Finding a crystal with a chosen mean nearest-neighbour distance among crystals that contain lead

Among 15 crystals that contain lead, one with a mean nearest-neighbour distance of 2.04 Å, within 0.06 Å, is to be found. Candidates are calculated one by one with PBE in CP2K. The following table gives the known mean atomic mass of each candidate.

```
candidate       structure  mean atomic mass (u)
PbTiO3                R3m                  60.6
ZrGePbO6               P2                  51.9
Si2Ge3SnPbC            Pm                  76.5
Ti2SnPb3O9         P4/mmm                  65.3
SnPb4S5            I4/mmm                 110.8
Sn2PbSe3            P-3m1                 113.6
Al2Pb        antifluorite                  87.1
SnPbP2               P2/m                  97.0
ZrSnPb2O6          P4/mmm                  72.0
ZrPbSbN              P3m1                 108.5
Li2SnPb           Heusler                  84.9
Au2Pb         cubic Laves                 200.4
Ca2Sn2Pb3Sb         P-4m2                 132.6
SnPbSe2              R-3m                 121.0
La6SnPb            P4/mmm                 144.9
```

For crystals that contain lead, earlier results suggest that the mean nearest-neighbour distance tends to be larger when the mean atomic mass is higher. We let this guide the search.

For the first candidate, SnPbSe2, we obtain a mean nearest-neighbour distance of 3.06 Å. Too high. We therefore choose ZrGePbO6, whose mean atomic mass is lower (51.9 u), and find 1.86 Å. Drawing a straight line through the last two points, we expect the target near a mean atomic mass of 62.3 u. The closest remaining candidate is PbTiO3, at 60.6 u, which yields 2.00 Å. This crystal meets the requirement, and we stop here after three runs.